# How I found the biaxial strain in the (001) plane for a chosen density in BP (zinc blende)

To find the biaxial strain in the (001) plane that brings the density of BP (zinc blende) to 3.00 g/cm³ (within 0.01 g/cm³), I ran a series of PBEsol calculations in Quantum ESPRESSO. The only settings I can do runs at are -3, -1.5, 0, +1.5 and +3 %.

My first run was at +1.5 %, which gives 2.94 g/cm³.

The current value is too low. I went to -1.5 % because stretching a crystal usually lowers its density, and that run returned 3.08 g/cm³.

The straight line through the last two results hits the target around +0.2 %. The closest setting is 0 %, and that gives 3.00 g/cm³.

That meets the target within the tolerance, after three runs.